The density of Si5Ge5SnC (Pm) should come to 4.324 g/cm³, within 0.004 g/cm³. Calculations in the unnamed plane-wave code with PBEsol show at which strain along [100] under uniaxial stress this happens. Runs are possible only at -2, -1, 0, +1 and +2 %.

We start at 0 % and get 4.346 g/cm³.

The current result is too high. It is known that stretching a crystal usually lowers its density. This points to +1 %, which gives 4.325 g/cm³. That is within the tolerance. The search ends after two runs.